### Tuning the mean nearest-neighbour distance of VBiC2 (single layer) through the share of Bi replaced by P

The question is at what share of Bi replaced by P the mean nearest-neighbour distance of VBiC2 (single layer) equals 1.9019 Å, give or take 0.0070 Å. Each run is a PBEsol calculation in GPAW. The available settings are 0, 33.3, 66.7 and 100 %, and no others.

Run one is at 0 % and yields 2.0164 Å. Too high on the first run, at the edge of the range. Only one direction is left to search. With 66.7 %, the result is 1.9010 Å. Close enough to the target of 1.9019 Å. The search ends after two runs.